**Finding the pressure that gives NbW2Mo (Pm) the wanted lattice parameter a**

The question here is at which pressure the lattice parameter a of NbW2Mo (Pm) reaches 2.771 Å, within 0.001 Å. I answer it with calculations using PBE in GPAW. The setup allows runs at 0, 2, 4 and 6 GPa, with no settings in between or beyond these.

First run: at 4 GPa, the value is 2.757 Å. The value so far is too low. Since pressure usually shortens the lattice parameters, the next run moves to 2 GPa, which gives 2.764 Å.

A straight line through the last two runs reaches the target at about 0.0 GPa. The nearest available setting is 0 GPa, which gives 2.770 Å. This lies within the tolerance of the target, so the search ends here.